Volume per atom of crystals of space group P-1 that contain oxygen: locating a target value

Which of the 12 crystals of space group P-1 that contain oxygen has a volume per atom of 12.58 Å³, within 0.10 Å³, is found by calculating candidates in turn with HSE06+D3 in VASP. Known in advance for every candidate: the mean atomic mass.

| candidate | mean atomic mass (u) |
|---|---|
| HgH14C14N2Cl2O | 14.6 |
| H2SeC10O2F4 | 16.3 |
| TeH5C9ClO | 17.2 |
| H5C5N3O | 8.8 |
| Al2Si4O11 | 20.1 |
| H15C14SO | 7.5 |
| H5C9SClO | 11.6 |
| PH2C8OF3 | 13.5 |
| CdH14C14N2Cl2O | 12.0 |
| H3C4S2NO | 13.2 |
| TeH2C10O2F4 | 18.8 |
| ZnH14C14N2Cl2O | 10.7 |

In earlier results for crystals of space group P-1 that contain oxygen, the mean atomic mass and the volume per atom mostly rise together: a higher mean atomic mass, a larger volume per atom. This trend guides the search among the candidates. The first candidate is H15C14SO. Its volume per atom comes out at 9.49 Å³. The value is below the target. The next candidate, TeH5C9ClO, has a higher mean atomic mass of 17.2 u and yields 12.53 Å³. This crystal meets the target 12.58 Å³ within the tolerance, so it is the one sought. The search ends after two runs.